The target is a mean nearest-neighbour distance of 2.7509 Å for YCl (single layer), with a tolerance of 0.0009 Å. We vary the biaxial strain in its plane and calculate each setting with PBEsol in GPAW. Only the settings -1.2, 0, +1.2 and +2.4 % can be computed, and the search is restricted to these values.

A first run at 0 % yields 2.7397 Å. The result so far is too low, and stretching a crystal usually moves its atoms apart. On that basis the search continues with +1.2 %, which returns 2.7462 Å. Drawing a straight line through the last two results, we expect the target at about +2.1 %. The nearest setting we can use is +2.4 %, and it gives 2.7508 Å. This meets the target of 2.7509 Å within the tolerance, so no further runs are needed.